**Dependence of the density of Zn2Cd4TeS5 (P3m1) on pressure**

For Zn2Cd4TeS5 (P3m1), the pressure is sought that gives a density of 5.10 g/cm³ to within 0.01 g/cm³. Each setting is evaluated with PET-OMAD-S in UPET 0.3.1. Calculations are available only at 0, 0.5, 1 and 2 GPa, so the question can be answered only for these settings.

The first run, at 0 GPa, gives 4.95 g/cm³. It is known that pressure raises the density. With the current value too low, the search therefore continues at 0.5 GPa, where the result is 4.99 g/cm³. A straight line through the last two runs reaches the target at about 1.87 GPa. The nearest available setting is 2 GPa, which gives 5.10 g/cm³. Since the target of 5.10 g/cm³ is met within the tolerance, the search stops here.